The aim is to find the biaxial strain in the (001) plane that brings the density of TiWSi4 (F222) to 6.94 g/cm³, to within 0.02 g/cm³. Each run is a calculation with PBEsol in GPAW. Calculations are available only at -1.6, -0.8, 0, +0.8 and +1.6 %.

A first run at 0 % yields 7.01 g/cm³.

The value found up to this point is too high. Stretching a crystal usually lowers its density, so the search moves to +1.6 %, where the result is 6.86 g/cm³.

By a linear estimate from the last two runs, the target lies at about +0.75 %. The closest setting that can be used is +0.8 %, and it gives 6.94 g/cm³.

That is close enough to the target of 6.94 g/cm³, and the search stops here.